**Screening the band gap of crystals that contain indium**

Which of 10 crystals that contain indium reaches a band gap of 1.81 eV, to within 0.10 eV? Candidates are calculated in turn with HSE06+D3(BJ) in the unnamed code. The crystal structures had been relaxed beforehand with PBEsol.

The mean atomic mass of each candidate is already known and listed below.

| candidate | mean atomic mass (u) |
|---|---|
| Ga3In2N5 (C2) | 51 |
| Zn3AlInO6 (R3m) | 39 |
| Lu3InN4 (C2/m) | 87 |
| InN (wurtzite) | 64 |
| Al5InN6 (P31m) | 28 |
| GaIn2As3 (P3m1) | 87 |
| In2CuSnO6 (P-6m2) | 51 |
| Sc4InN5 (C2/m) | 36 |
| Sc3Ga2InN6 (Cm) | 39 |
| AlIn5N6 (P31m) | 57 |

Within crystals that contain indium, those with a higher mean atomic mass have mostly shown a smaller band gap in earlier results, and the selection follows this rule.

The first candidate is Zn3AlInO6, with a band gap of 3.10 eV.

This is too high, so a crystal with a higher mean atomic mass is next: AlIn5N6, with 57 u. It gives 1.30 eV.

With the result below the target, the search moves to a lower mean atomic mass and takes Ga3In2N5 (51 u), which gives 1.79 eV.

This crystal is the one sought, which ends the search after three runs.